### The band gap of ZnSe (wurtzite) as a function of share of Se replaced by S

The goal is a band gap of 1.94 eV for ZnSe (wurtzite), with a tolerance of 0.07 eV. We vary the share of Se replaced by S and calculate each case with PBEsol in GPAW. The available settings are limited to 0, 25, 50, 75 and 100 %. Other settings cannot be computed.

At 0 %, the starting point, the value comes out as 1.28 eV.
The opening run, at one extreme of the settings, fell short of the target. Because of this, only settings on one side are left. We try 25 % next and obtain 1.38 eV.
Still short of the target, we push on in the same direction. At 50 % the value is 1.59 eV.
A linear estimate from the last two runs puts the target at about 92 %. The closest setting we can use is 100 %, and it gives 2.14 eV.
From the last two points, a straight line predicts the target at roughly 82 %. At 75 %, the nearest available setting, we get 1.77 eV.
No available setting meets the target. Between the neighbours 75 % and 100 % the result crosses 1.94 eV, but both miss it by more than the tolerance. The nearer one is 75 %, which gives 1.77 eV. Drawing a straight line between them, we would expect the target at about 86 %.